## Crystals of three elements: picking a crystal with the desired minimum direct gap

The question is which of these 16 crystals of three elements has a minimum direct gap of 1.304 eV, within 0.200 eV. The minimum direct gap is calculated with PBEsol+D3 in SIESTA 5.4.2, one candidate at a time. The following list gives the mean atomic mass of each candidate, known in advance.

| candidate | mean atomic mass (u) |
|---|---|
| In2HgTe4 (I-4) | 134.4 |
| Ge2CO6 (C222) | 28.1 |
| NaAsF6 (Fm-3m) | 26.5 |
| NaHO (R3m) | 13.3 |
| In2Ge2O7 (C2/m) | 44.3 |
| MgCO3 (R-3c) | 16.9 |
| MgCdS2 (R3m) | 50.2 |
| LiSbS2 (R-3m) | 48.2 |
| SrCaS2 (P4/mmm) | 48.0 |
| Zn4S3O (Cm) | 46.7 |
| AlCuTe2 (I-42d) | 86.4 |
| BaSrCl4 (P4/mmm) | 61.1 |
| Al3BN4 (P-43m) | 18.5 |
| MgCdSe2 (P3m1) | 73.7 |
| Zn3CdO4 (Cm) | 46.6 |
| Cd4Te3S (Pmm2) | 108.1 |

The choice follows a trend seen in earlier results for crystals of three elements: those with a higher mean atomic mass mostly have a smaller minimum direct gap.

1. The first candidate is MgCdS2, with a minimum direct gap of 2.027 eV.
2. The result is above the target, so I moved to a crystal with a higher mean atomic mass, namely MgCdSe2 at 73.7 u. It gives 1.559 eV.
3. Linearly, the last two results point to a mean atomic mass near 86.5 u. The next candidate is AlCuTe2, whose mean atomic mass of 86.4 u is nearest, and it gives 1.413 eV.

The value is acceptably close to 1.304 eV, which makes this crystal the answer.